Tuning the mean nearest-neighbour distance of LiZnP (half-Heusler) through the biaxial strain in the (111) plane

This section asks which biaxial strain in the (111) plane gives LiZnP (half-Heusler) a mean nearest-neighbour distance of 2.41 Å, within 0.01 Å. Each run is an r2SCAN calculation in VASP 6.6.1. Runs can be carried out at -3, -2, -1 and 0 % but not in between or beyond these settings.

The search begins at 0 %, with a result of 2.47 Å. It is well established that stretching a crystal usually moves its atoms apart. With the current value too high, the sensible next choice is −2 %, and it yields 2.43 Å.

A linear estimate through the two most recent results points to about −3.0 %. At −3 %, the nearest setting available, we get 2.41 Å. The result falls within the tolerance, which completes the search in three runs.